The task is to find the biaxial strain in the (10-10) plane at which Si7Ge5 (P3m1) has a mean nearest-neighbour distance of 2.3830 Å, within 0.0010 Å, using PBE in GPAW 26.7.0. Calculations are available only at -1.5, -1, -0.5 and 0 %.

The first result, at −0.5 %, is 2.3971 Å.

So far the result is too high, and stretching a crystal usually moves its atoms apart. The search therefore continues with −1.5 %, giving 2.3828 Å.

That lies close enough to the target of 2.3830 Å, and the search stops here.